### Control of the volume per atom of Si2Ge3Sn (P3m1) through the biaxial strain in the (11-20) plane

We sought the biaxial strain in the (11-20) plane at which the volume per atom of Si2Ge3Sn (P3m1) reaches 24.416 Å³, within 0.040 Å³. The volume per atom was calculated with PET-OMat-S in UPET 0.3.1. Only -2.4, -1.6, -0.8 and 0 % are available as settings for the runs.

At -2.4 %, the result is 23.634 Å³.
The current result is too low. Because stretching a crystal usually gives it more volume, the search moved to -0.8 %, which gave 24.150 Å³.
The linear estimate is +0.02 %. The nearest setting we can use is 0 %. It gives 24.428 Å³.
This meets the target within the tolerance. The search required three runs.

We list the runs in the table below. They appear in the order in which they were made.

```
strain (%)  volume per atom (Å³)
-2.4                      23.634
-0.8                      24.150
0                         24.428
```